The question is which of 9 crystals of space group P2_1/m has a volume per atom of 23.1 Å³, within 0.2 Å³. The volume per atom is calculated with PBE+D3(BJ) in GPAW, one candidate at a time. Known values of mean atomic mass for the candidates are as follows.

| candidate | mean atomic mass (u) |
|---|---|
| In2SeS | 85.17 |
| ReMoSe4 | 99.67 |
| Ga2SeS | 62.62 |
| BiSbTe3 | 142.71 |
| WMoTe4 | 131.70 |
| NbWTe4 | 131.19 |
| Al2SeS | 41.25 |
| TiSeS | 52.97 |
| Sn2SeS3 | 68.76 |

Earlier results for crystals of space group P2_1/m show that those with a higher mean atomic mass mostly have a larger volume per atom, and this guides the choice of candidates.

First, Ga2SeS is calculated, giving a volume per atom of 22.3 Å³. With the result below the target, the search moves to a higher mean atomic mass and takes Sn2SeS3 (68.76 u), which gives 23.2 Å³. This is the crystal sought, and the search ends.